At which biaxial strain in the (100) plane does WP2 (Cmc2_1) have an in-plane stress of 4.1 GPa, within 0.9 GPa? We answer this question with r2SCAN calculations in the unnamed plane-wave code. The calculations are possible at -2, -1, +1 and +2 % and at no other setting.

We begin with a run at -2 %, which gives -9.2 GPa. So far the result is too low. We know that more stretching needs more tensile stress. This points to -1 %, which yields -4.5 GPa.

The last two runs suggest, by a straight line, that the target lies at about +0.8 %. We therefore run at +1 %, the closest available choice, and get 4.2 GPa. The result falls within the tolerance, so no further run is needed.